The task was to find, by calculation with GFN1-xTB in tblite, the biaxial strain in its plane at which PtS2 (single layer) has a maximum zone-centre phonon frequency without LO shift of 303 cm⁻¹ within 1 cm⁻¹. Keep in mind that we can run it at 0, +1.2, +2.4 and +4.8 %, and at no other setting.

Starting at 0 %, the result was 325 cm⁻¹. The first run was at one end of the available settings, and its result came out too high. That leaves only the settings on one side, so the next run used +2.4 %, which gives 315 cm⁻¹. The linear estimate from the two latest runs is about +5.3 %. At +4.8 %, the nearest setting available, the result was 303 cm⁻¹. This result is close enough to 303 cm⁻¹, so no further runs are needed. The search took three runs in total.